Which pressure gives CdS (zinc blende) a lattice parameter a of 5.8299 Å, within 0.0100 Å? To find out, we ran PBEsol calculations in Quantum ESPRESSO at several settings. We were able to run the calculations at 0, 2, 4 and 8 GPa, and at no other settings.

At 2 GPa, the starting point, the result is 5.7653 Å. With the value too low, the choice of the next setting follows from the fact that pressure usually shortens the lattice parameters. Accordingly, 0 GPa is tried next, and it yields 5.8232 Å. After two runs, the setting 0 GPa gives 5.8232 Å and satisfies the target.